**Share of Zn replaced by Mg required for a specified density in ZnSiN2 (Pna2_1)**

At which share of Zn replaced by Mg does the density of ZnSiN2 (Pna2_1) come to 4.46 g/cm³, within 0.09 g/cm³? Calculations with PET-MAD-S 1.6 in UPET answer this. Calculations can be carried out for 0, 25, 50, 75 and 100 % only, and at no other setting.

Run 1 at 75 %: 3.57 g/cm³. Too low. To establish the direction, the next run is at 50 %, which gives 4.01 g/cm³.

From a straight line through the two latest results, the target falls at roughly 24 %. The closest available setting is 25 %. It yields 4.46 g/cm³. This satisfies the tolerance, so no further runs are needed. Total: three runs.